Out of 14 nitrogen-doped crystals, we want the one with a substitution energy of -4.54 eV within 0.30 eV. The substitution energy comes from PBEsol calculations in GPAW, done candidate by candidate.

Earlier calculations give the change in volume per atom for each candidate, as listed below.

```
candidate,crystal structure,defect,change in volume (%)
SiC,I4/mmm,"N-doped, +2% biaxial strain in the (001) plane, cell of 32 atoms",0.06
Zr2HfGeO8,I-4,"N-doped, cell of 24 atoms",1.34
Cd2SeS,R3m,"N-doped, cell of 28 atoms",-3.42
Ge,diamond,"N-doped, cell of 32 atoms",-3.29
SnSiO4,Cmmm,"N-doped, cell of 24 atoms",1.00
Si7C,P-43m,"N-doped, cell of 32 atoms",-1.88
SiGe5C6,P31m,"N-doped, cell of 36 atoms",0.10
GeO2,Pnnm,"N-doped, −1% biaxial strain in the (100) plane, cell of 24 atoms",0.59
ZrHfGe2O8,I-4,"N-doped, cell of 24 atoms",0.84
Si4GeC3,P-43m,"N-doped, cell of 32 atoms",-5.73
Si3GeC4,P3m1,"N-doped, cell of 32 atoms",-0.48
YSc3B8,P6/mmm,"N-doped, cell of 24 atoms",-2.02
Hf2Si3C5,P3m1,"N-doped, cell of 30 atoms",-0.63
Si2GeSnC2,P3m1,"N-doped, cell of 24 atoms",0.81
```

Among nitrogen-doped crystals, a larger change in volume per atom mostly goes with a higher substitution energy, according to earlier results. This tells us where to look first.

1. First up is N-doped SiGe5C6, with a result of 0.40 eV.
2. Above target, so we go to N-doped Ge, whose change in volume per atom is smaller at -3.29 %. Result: 1.92 eV.
3. The value for N-doped Ge moved the wrong way, which shows that the change in volume per atom is not the whole story. We keep going. To bring the value down we choose a smaller change in volume per atom: N-doped Si4GeC3 has -5.73 % and gives -4.71 eV.

That is close enough to -4.54 eV, and this crystal is the one we were after.